**Matching a target effective electron mass within crystals that contain germanium**

We screened 14 crystals that contain germanium for an effective electron mass of 0.59 mₑ, within 0.02 mₑ, by calculating one candidate at a time with LDA in GPAW 26.7.0. Structural relaxation had been performed beforehand with r2SCAN.

Earlier calculations had provided the band gap for every candidate, as summarised in the following table.

```
candidate           band gap (eV)
SrGe2O5 (P-1)                2.32
Ge3Sb2Te3Se2S (Cm)           0.38
Mg2GeSnO6 (Cc)               2.02
Si2GeSnO8 (P-1)              2.53
GeSeS (I2_12_12_1)           1.74
Si2GeSnO8 (C2)               3.34
Si3GeO8 (P3m1)               4.71
MgGe2O5 (P-1)                2.57
Ge2Bi2Te3S2 (Cm)             0.56
Ge3Sb2Te3SeS2 (Cm)           0.35
HfTiGe2O6 (Fm-3m)            1.63
HfGeO4 (Cmmm)                1.49
BeAg2GeS4 (I-4)              1.29
Si6Ge3Sn3N16 (P1)            2.61
```

Previous results on crystals that contain germanium showed the band gap and the effective electron mass mostly rising together, those with a larger band gap having a larger effective electron mass. This guided the search. We began with SrGe2O5, which gave 0.32 mₑ. The result fell short of the target, so a candidate with a larger band gap was calculated next. For Si2GeSnO8 (C2), with 3.34 eV, the result was 0.59 mₑ. The search among crystals ended here, as this candidate matched the target within the tolerance.